Goal: find which of 15 crystals of space group Cmc2_1 has a band gap of 0.76 eV, within 0.10 eV. The band gap is calculated for one candidate at a time with PBEsol in VASP. Earlier calculations give the mean nearest-neighbour distance of every candidate:

```
candidate    mean nearest-neighbour distance (Å)
GaIn2N3                                    2.018
Zr3N2O3                                    2.072
Na2NiO2                                    2.049
MoSbP                                      2.493
Li2La2Si2Sn                                2.760
CoO                                        1.887
Zn3SO2                                     2.039
Sc2GaN3                                    2.003
Li2La2Si2Pb                                2.769
MgCdHgO3                                   2.057
Ag5AsS4                                    2.398
MgZrTiO5                                   1.946
ZrW3Si4                                    2.514
Sc2HfO5                                    2.028
Li2La2Si2Ge                                2.705
```

The choice follows earlier results for crystals of space group Cmc2_1: those with a larger mean nearest-neighbour distance mostly have a smaller band gap.

1. MgZrTiO5 is calculated first and gives 3.27 eV.
2. Since the value is too high, MoSbP is tried next for its larger mean nearest-neighbour distance of 2.493 Å. It gives 0.00 eV.
3. Linear estimate from the last two results: a mean nearest-neighbour distance of about 2.366 Å. Next is Ag5AsS4 (2.398 Å), the closest left, with 0.69 eV.

The search ends here, with this crystal as the answer.